Here we search 8 crystals of space group I-42d that contain nitrogen for a Young's modulus of 124.7 GPa. The tolerance is 5.0 GPa. We calculate one candidate after the other with PBEsol in the unnamed code.

From earlier calculations, each candidate has a known formation energy. The table collects them.

```
candidate	formation energy (eV/atom)
BePbN2	0.05
AgAsN2	0.52
Ge2SnN4	0.02
BeGeN2	-0.74
Hf2GeN4	-1.09
MgSiN2	-1.25
MgGeN2	-0.65
GeSn2N4	0.11
```

Among crystals of space group I-42d that contain nitrogen, a higher formation energy mostly goes with a lower Young's modulus, according to earlier results. That helps us pick the next candidate.

Our first calculation is for MgGeN2. It gives 201.9 GPa. This is too high, so we go to a crystal with a higher formation energy. That is Ge2SnN4, with 0.02 eV/atom. Its result is 181.2 GPa. The result is too high. We move to a higher formation energy and take AgAsN2 (0.52 eV/atom). It gives 122.3 GPa. Target met: AgAsN2 comes out at 122.3 GPa. In total we made three runs.